We determine the pressure for which the lattice parameter a of TaNbO5 (I4mm) equals 5.2954 Å within 0.0010 Å, and we do so by running PET-OMat-S calculations in UPET. The calculations are possible at 0, 2, 4, 6 and 8 GPa and at no other setting.

We start at 0 GPa and obtain 5.3064 Å. So far the result is too high. We know that pressure usually shortens the lattice parameters. This points to 4 GPa, which yields 5.2872 Å. From a linear estimate based on the last two runs, we expect the target near 2.3 GPa. We run at 2 GPa, the closest available setting, and obtain 5.2958 Å. This meets the target of 5.2954 Å within the tolerance, and the search finishes after three runs.